Find which of 15 crystals that contain tantalum has a formation energy within 0.10 eV/atom of 0.63 eV/atom. Each candidate is calculated in turn, using PBE in CP2K. For reference, earlier calculations provide the volume per atom of every candidate:

| candidate | volume per atom (Å³) |
|---|---|
| TaNb5N6 (C2/m) | 10.9 |
| TaNbP2 (Pmmn) | 16.2 |
| TaMoN (P4/nmm) | 12.4 |
| HfTa2C3 (P-3m1) | 11.4 |
| TiTaW2 (Pmmm) | 16.5 |
| TaAlSn2O6 (P4/mmm) | 12.3 |
| Hf2TaC2N (P-3m1) | 11.7 |
| TaNbAs2O8 (Pm) | 13.2 |
| TaGeSnC (Pmm2) | 20.3 |
| CaTa2O6 (P4_2/mnm) | 12.7 |
| TaRu (CsCl type) | 15.9 |
| HfTaWC3 (P3m1) | 11.2 |
| ZrTaSi2 (Immm) | 17.0 |
| Sr2TaAlO6 (Fm-3m) | 12.1 |
| YScTa2O8 (P2) | 12.4 |

For crystals that contain tantalum, earlier results show the formation energy is mostly higher where the volume per atom is larger. That points the way. First, Hf2TaC2N: -1.31 eV/atom. The value is too low. Moving to a larger volume per atom, TaNbP2 (16.2 Å³) gives -0.61 eV/atom. The result is too low, so a crystal with a larger volume per atom comes next: ZrTaSi2, with a volume per atom of 17.0 Å³. It gives -0.38 eV/atom. Since the value falls short of the target, we choose a larger volume per atom: TaGeSnC (20.3 Å³), which gives 0.59 eV/atom. That matches the target within the tolerance, and the search is complete after four runs.